We search 9 crystals of four elements for one with a band gap of 0.796 eV, allowing 0.080 eV either way. Each candidate is calculated on its own, with r2SCANh in the unnamed plane-wave code. Keep in mind that the structures were first relaxed with rVV10, and only then were the values calculated with another method.

For every candidate, the mean atomic mass is known in advance:

| candidate | structure | mean atomic mass (u) |
|---|---|---|
| Ba2TaBiO6 | Pmm2 | 76.1 |
| GeSb2Te2Se2 | R3m | 104.2 |
| VFeP2S6 | C2 | 36.1 |
| VMnP2S6 | C2 | 36.0 |
| Sr2TaBiO6 | Pmm2 | 66.1 |
| Cr3InCl4O4 | Pmm2 | 39.7 |
| GeSb2Te2S2 | R3m | 90.8 |
| TaSn2BiO6 | Pmm2 | 72.3 |
| GeBi2Te2S2 | R3m | 115.7 |

Here is a helpful pattern from earlier results: among crystals of four elements, the band gap mostly falls as the mean atomic mass rises. So we let the mean atomic mass guide our choice.

For VFeP2S6, the first one we try, the band gap is 2.052 eV. That is too high, so next we try a crystal with a higher mean atomic mass: TaSn2BiO6, whose mean atomic mass is 72.3 u. It gives 2.524 eV. This time the rule of thumb did not work: the result for TaSn2BiO6 moved away from the target. Other things besides the mean atomic mass matter, and the search goes on. Since the result is too high, the next candidate should have a higher mean atomic mass. We take GeSb2Te2Se2 (104.2 u) and get 0.602 eV. To bring the value up, we go to a crystal with a lower mean atomic mass: GeSb2Te2S2, at 90.8 u. This gives 0.776 eV. So this is the crystal we were looking for, and the search stops here after four runs.